The aim is to find, among 8 crystals that contain selenium, a crystal whose Fermi velocity is 2.09 ×10⁵ m/s, to within 0.08 ×10⁵ m/s. Candidates are calculated one after the other using PBEsol in VASP 6.6.1.

The mean atomic mass of each candidate is already known and listed below.

```
candidate,mean atomic mass (u)
KTiSeO (Pmm2),45.5
ZnCoSeO (P3m1),54.8
CoCuTeSe (R3m),82.3
MgPbSeC (R3m),80.6
Gd2PSe (R-3m),106.1
Co2SeS (P-6m2),57.2
CrAgTeSe (R3m),91.6
Cu2SeS (P-6m2),59.5
```

The choice here is guided by earlier results for crystals that contain selenium, where a higher mean atomic mass has mostly come with a higher Fermi velocity. First up is MgPbSeC, with a result of 2.69 ×10⁵ m/s. Since the result is above the target, a crystal with a lower mean atomic mass comes next. Cu2SeS, at 59.5 u, gives 4.77 ×10⁵ m/s. Cu2SeS breaks the rule of thumb, moving away from the target. So the mean atomic mass is only a rough guide, and the search goes on from here. To bring the value down, a crystal with a lower mean atomic mass is needed. KTiSeO, with a mean atomic mass of 45.5 u, gives 1.94 ×10⁵ m/s. To bring the value up, a crystal with a higher mean atomic mass is needed. ZnCoSeO, with a mean atomic mass of 54.8 u, gives 2.13 ×10⁵ m/s. The result falls within the tolerance, so this crystal is the answer and no more candidates need checking.